**A search among crystals that contain magnesium for a given Debye temperature**

The question here is which of 12 crystals that contain magnesium has a Debye temperature of 528.7 K, within 10.0 K. The Debye temperature is calculated one candidate at a time with MACE-MPA-0 in MACE 0.3.16.

Previous calculations have established the mean nearest-neighbour distance of each candidate. These values are collected here.

| candidate | structure | mean nearest-neighbour distance (Å) |
|---|---|---|
| Mg2SiGeAs4 | I-4 | 2.46 |
| MgZnSnO4 | Pmc2_1 | 1.99 |
| MgZn3Se4 | Pm | 2.50 |
| MgCd6O7 | C2/m | 2.31 |
| MgZnSiS4 | Imma | 2.36 |
| MgZn4S5 | I-4 | 2.37 |
| Mg2Zn2Te3Se | R3m | 2.67 |
| MgSiAs2 | I-42d | 2.45 |
| MgZr2As3Cl | P4/mmm | 2.67 |
| MgSb2O6 | P-42_1m | 1.96 |
| MgZn3Cd2O6 | P31m | 2.02 |
| Mg4TiSnO8 | F-43m | 1.97 |

The choice of candidates is guided by earlier results for crystals that contain magnesium, in which a larger mean nearest-neighbour distance mostly came with a lower Debye temperature.

The search begins with MgZn4S5. Its calculated Debye temperature is 335.8 K.

To bring the value up, we go to a smaller mean nearest-neighbour distance. The candidate MgSb2O6, at 1.96 Å, gives 529.9 K.

The search is complete after two runs, with this crystal as the result.